Target: a maximum zone-centre phonon frequency without LO shift of 173 cm⁻¹, within 20 cm⁻¹. Candidates: 11 crystals of three elements. Method: PBEsol in the unnamed plane-wave code, one candidate per run.

Known beforehand for all candidates is the mean atomic mass, given here:

| candidate | mean atomic mass (u) |
|---|---|
| NaLiO2 (P6_3/mmc) | 15.5 |
| MgZn3Se4 (P3m1) | 67.0 |
| Pb7Te2S5 (C2/m) | 133.3 |
| CuInS2 (R3m) | 60.6 |
| Li5BrCl4 (I4/mmm) | 25.6 |
| Al5RhMo2 (P4/mmm) | 53.7 |
| GdPtSb (half-Heusler) | 158.0 |
| Cs2ZrBr6 (Fm-3m) | 92.9 |
| NbAgS3 (R3c) | 59.4 |
| V2Ni2N (P4/mmm) | 46.7 |
| Fe4Co3Pd (Im-3m) | 63.3 |

Earlier results for crystals of three elements show that those with a higher mean atomic mass mostly have a lower maximum zone-centre phonon frequency without LO shift. This guides the choice of candidates.

For MgZn3Se4, the first candidate, the maximum zone-centre phonon frequency without LO shift is 315 cm⁻¹. The result exceeds the target. Next comes Cs2ZrBr6, whose mean atomic mass is higher at 92.9 u. Result: 224 cm⁻¹. Too high. A crystal with a higher mean atomic mass is chosen, Pb7Te2S5 (133.3 u), and gives 212 cm⁻¹. The value is too high. The candidate GdPtSb has a higher mean atomic mass, 158.0 u, and its result is 151 cm⁻¹. Total: four runs. Expected mean atomic mass of the wanted crystal, from the data and the guiding rule: 133.3 u to 158.0 u. No untried candidate lies within these bounds, so the search closes here. The closest result was that of GdPtSb, with 151 cm⁻¹.